# Al2PN (P3m1): volume per atom as a function of biaxial strain in the (0001) plane

This entry seeks the biaxial strain in the (0001) plane at which Al2PN (P3m1) has a volume per atom of 15.22 Å³. A deviation of 0.04 Å³ is accepted. The runs use PBE in GPAW 26.7.0. The permitted settings are -0.75, 0, +0.75 and +1.5 %. Runs at other settings are not possible.

A first calculation at -0.75 % yields 15.14 Å³.

The result up to now is too low. The relevant fact is that stretching a crystal usually gives it more volume. This points toward 0 %. At 0 % the value is 15.32 Å³. No available setting meets the target of 15.22 Å³. The two neighbouring settings -0.75 % and 0 % bracket it. Both results fall outside the tolerance. The nearest is -0.75 %, which gives 15.14 Å³. Linear interpolation puts the target near -0.42 %.